Finding the biaxial strain in the (001) plane that gives TaMo3Se2S6 (Pm) the in-plane stress we want

We want to find the biaxial strain in the (001) plane at which TaMo3Se2S6 (Pm) has an in-plane stress of 3.61 GPa, give or take 0.40 GPa. To get there, we run GFN1-xTB in tblite. We can only run it at -2, -1, +1 and +2 %, so those are the settings to pick from.

First try: +1 %, which gives 1.77 GPa.

So far the result is too low. The physics helps here: more stretching needs more tensile stress. Following that, we pick +2 %, which comes out at 3.42 GPa. That's within the tolerance of the target, so we can stop here.